### Computational search for a given density in crystals that contain osmium

From a set of 12 crystals that contain osmium, a crystal with a density of 6.4 g/cm³, within 0.5 g/cm³, is to be found by successive PBE calculations with VASP.

For every candidate, the mean atomic mass is already available and is listed below.

| candidate | mean atomic mass (u) |
|---|---|
| HfOs3 (Cu3Au type) | 187.29 |
| Y2Os (antifluorite) | 122.68 |
| Fe3Os (Cu3Au type) | 89.44 |
| Os2Bi (cubic Laves) | 196.48 |
| GaOs3 (Cu3Au type) | 160.10 |
| ZnOsTe (P4/nmm) | 127.74 |
| CaOs (R-3m) | 115.15 |
| Os2Re (P6/mmm) | 188.89 |
| Au2Os (P6/mmm) | 194.72 |
| Rh3Os5 (P1) | 157.49 |
| TiOs3 (Fm-3m) | 154.64 |
| AlOsF4 (P4/mmm) | 48.87 |

Among crystals that contain osmium, a higher density has mostly been found together with a higher mean atomic mass in earlier work. The selection is guided accordingly.

A value of 11.1 g/cm³ is obtained for ZnOsTe, the first candidate. The value exceeds the target, so a candidate with a lower mean atomic mass is chosen. For Fe3Os (89.44 u), 13.1 g/cm³ is obtained. This result for Fe3Os runs counter to the rule of thumb, so the mean atomic mass cannot be the sole determining factor. The search continues with the remaining candidates. A lower mean atomic mass is sought next because the value is too high, and AlOsF4, with a mean atomic mass of 48.87 u, gives 6.3 g/cm³. The target of 6.4 g/cm³ is thus met by this crystal, and no further candidates were examined.